**Screening of crystals of three elements by band gap**

The question is which of 16 crystals of three elements has a band gap of 6.260 eV, within 0.200 eV. Candidates were calculated one after another with revTPSS using VASP. Relaxation of the crystal structures had been carried out with PBE before these calculations.

The mean atomic mass of each candidate is already known and is listed below.

```json
[
  {"candidate": "Ge3SnO8", "structure": "P2/m", "mean atomic mass (u)": 39},
  {"candidate": "CuCrO2", "structure": "R-3m", "mean atomic mass (u)": 37},
  {"candidate": "CdHg4S5", "structure": "I-4m2", "mean atomic mass (u)": 108},
  {"candidate": "W2SO9", "structure": "Cmmm", "mean atomic mass (u)": 45},
  {"candidate": "YAl8Cu4", "structure": "I4/mmm", "mean atomic mass (u)": 43},
  {"candidate": "GeSnO4", "structure": "Cmmm", "mean atomic mass (u)": 43},
  {"candidate": "GaBP2", "structure": "R3m", "mean atomic mass (u)": 36},
  {"candidate": "WMoO6", "structure": "P4/mmm", "mean atomic mass (u)": 47},
  {"candidate": "CoPtGe2", "structure": "Pmc2_1", "mean atomic mass (u)": 100},
  {"candidate": "Rb3NbO8", "structure": "I-42m", "mean atomic mass (u)": 40},
  {"candidate": "KScF4", "structure": "I-4m2", "mean atomic mass (u)": 27},
  {"candidate": "NiPdPt2", "structure": "Pmmm", "mean atomic mass (u)": 139},
  {"candidate": "ScGaN2", "structure": "Pmmn", "mean atomic mass (u)": 36},
  {"candidate": "NiPtW2", "structure": "Pmmm", "mean atomic mass (u)": 155},
  {"candidate": "AlNi4Si", "structure": "P-6m2", "mean atomic mass (u)": 48},
  {"candidate": "ZrSiO4", "structure": "I4_1/amd", "mean atomic mass (u)": 31}
]
```

Earlier results for crystals of three elements show that those with a higher mean atomic mass mostly have a smaller band gap. This relation was used to guide the choice of candidates.

A value of 1.010 eV was obtained for the first candidate, Ge3SnO8.

This result is too low, so a candidate with a lower mean atomic mass was taken next: KScF4, with a mean atomic mass of 27 u. It gave 6.320 eV.

The search was accordingly concluded, this crystal being the one that was looked for.